My aim in this section is to find the biaxial strain in the (001) plane at which CaSe (rock salt) attains a volume per atom of 25.75 Å³, to within 0.08 Å³. The calculations were done with PBEsol, using Quantum ESPRESSO. Calculations are available only at the following settings: -1.2, 0, +1.2 and +2.4 %.

At 0 %, the starting point, the result is 25.19 Å³.
The search has so far produced a value that is too low. As stretching a crystal usually gives it more volume, the setting to try next is +2.4 %. Its result is 26.21 Å³.
A straight line through the last two runs reaches the target at about +1.3 %. The nearest available setting is +1.2 %, and there I obtain 25.70 Å³.
With this result inside the tolerance, no further runs are needed. The search took three runs.